We searched among 11 crystals of space group P-3m1 for one with an effective hole mass of 0.788 mₑ, within 0.050 mₑ, calculating the effective hole mass with PBE+D3(BJ) in the unnamed plane-wave code for one candidate at a time. The candidates and their minimum direct gap, taken from earlier calculations, are summarised in the following table.

| candidate | minimum direct gap (eV) |
|---|---|
| PtSnS4 | 1.296 |
| W2TeSe3 | 0.951 |
| Sn2SeS3 | 1.233 |
| Al2SeS2 | 0.471 |
| WMoO4 | 1.226 |
| In2SeS | 0.555 |
| GaInSe2 | 0.419 |
| Sn3Se2S4 | 0.918 |
| Sc2SeS2 | 1.578 |
| Y2SeS2 | 1.913 |
| Lu2SeS2 | 1.879 |

Earlier results for crystals of space group P-3m1 show that those with a larger minimum direct gap mostly also have a larger effective hole mass, and this trend guided the choice among the candidates. The first candidate, GaInSe2, gives an effective hole mass of 0.143 mₑ. As the value lies below the target, the search continued with WMoO4, which has a larger minimum direct gap of 1.226 eV and gives 0.542 mₑ. A straight line through the last two results puts the target at a minimum direct gap of about 1.724 eV. Of those left, Sc2SeS2 comes nearest (1.578 eV), and it gives 1.172 mₑ. Going by a linear estimate through the last two results, the target lies at a minimum direct gap near 1.363 eV. Among the remaining crystals, PtSnS4 is closest with 1.296 eV, and it gives 1.317 mₑ. Contrary to the rule of thumb, the result for PtSnS4 moved away from the target, indicating that the minimum direct gap is not the sole factor, and the search continued with the remaining candidates. As the value lies above the target, the search continued with Sn2SeS3, which has a smaller minimum direct gap of 1.233 eV and gives 0.765 mₑ. This crystal is therefore the one sought, and the search ended after five runs.